I search for the thickness of a film with (001) faces that gives BaCO3 (Pnma) an electron affinity of 1.14 eV, within 0.02 eV. The runs use LDA in GPAW. I can run the calculations at 4.4, 8.9, 13.3 and 17.8 Å and at no other settings.

The first result, at 8.9 Å, is 0.75 eV. The value lies below the target. To find the direction, I add a run at 4.4 Å, which gives 1.14 eV. This lies within the tolerance, so I stop the search.